The task is to find, among 17 crystals that contain hafnium, a crystal whose formation energy is -2.61 eV/atom within 0.10 eV/atom. The calculations use PBEsol in VASP 6.6.1. They are done one candidate at a time. Each candidate's mean atomic mass is known in advance, as follows:

```
candidate   structure  mean atomic mass (u)
HfTa4C5          C2/m                  96.2
Hf6CN3             Pm                 112.5
Hf3MoN2          Amm2                 109.9
HfTiW2O8         P2/m                  60.2
HfMoSi4          F222                  64.5
Sr2HfNbO6        I4/m                  54.3
Hf2GeSnC2        Imm2                  95.4
Hf6SiSnB          P-6                 136.5
Hf4Al3         P6/mmm                 113.6
Zr7HfN8          C2/m                  58.1
HfTi4CN4         Imm2                  43.8
ZrHf5N8          R-3m                  78.3
CsHfBr3      P6_3/mmc                 110.2
BaNaHfNbO6      F-43m                  52.8
Sr3Zr2HfO9     P4/mmm                  51.2
HfTiW2O10        Pmm2                  53.9
HfCoW            Fmmm                 140.4
```

Earlier results for crystals that contain hafnium show a trend. Those with a higher mean atomic mass mostly have a higher formation energy. We use this to guide the choice. First candidate: Hf2GeSnC2, with a formation energy of 0.11 eV/atom. Too high. The next choice is Sr3Zr2HfO9, whose mean atomic mass is lower, at 51.2 u. Its result is -3.40 eV/atom. The linear estimate from the last two results is a mean atomic mass of about 61.1 u. Among the remaining candidates, HfTiW2O8 is nearest, with 60.2 u. The result is -2.57 eV/atom. This crystal is the one sought. The search took three runs.